Step by step: screening crystals of 5 elements for their band gap

Which of 11 crystals of 5 elements has a band gap of 2.33 eV, within 0.20 eV? We calculate the band gap with r2SCAN in VASP 6.6.1, one candidate at a time.

The table below gives the mean atomic mass of each candidate, which we know beforehand.

| candidate | structure | mean atomic mass (u) |
|---|---|---|
| AlGaIn2Sb2As2 | P-4m2 | 90 |
| ScAlGaInN4 | Pm | 39 |
| Cs2CdPbBr3Cl3 | Pmmm | 93 |
| NaSrCO3F | P-6m2 | 27 |
| Ba2SrSi6N2O12 | P3 | 33 |
| BaSrHfSnO6 | P4/mmm | 62 |
| Na2InH4BrO4 | P4/nmm | 26 |
| Cd2Pb2TeSe2S | Pc | 120 |
| Sr4MgCdSi4O14 | P-4 | 34 |
| Ga2InSbAsP | Pmn2_1 | 80 |
| NaNbSnBiO6 | F-43m | 54 |

A useful pattern from earlier results: among crystals of 5 elements, a higher mean atomic mass mostly comes with a smaller band gap. We will use this as a guide.

The first candidate is Ga2InSbAsP, and its band gap comes out as 0.21 eV. Since the value falls short, we look for a lower mean atomic mass. ScAlGaInN4 has 39 u, and its result is 2.44 eV. This is within the tolerance of the target, so this crystal is the one we were looking for.